For PbTiO3 (I4/m), I searched for the biaxial strain in the (001) plane that gives a band gap of 2.29 eV within 0.01 eV, using PW91 in GPAW 26.7.0. The input structures are r2SCAN-relaxed. Only 0, +1.2, +2.4 and +3.6 % can be run, and nothing in between.

Starting at 0 % gives 2.23 eV. Too low at the extreme setting means the remaining settings are all on one side. The next run uses +2.4 % and returns 2.34 eV. A straight line through the last two runs hits the target at about +1.3 %. The nearest available setting is +1.2 %, which gives 2.28 eV. The target was 2.29 eV, and this result is within the tolerance, which ends the search.

The table below lists every run from this procedure in the order it was carried out.

| strain (%) | band gap (eV) |
|---|---|
| 0 | 2.23 |
| 2.4 | 2.34 |
| 1.2 | 2.28 |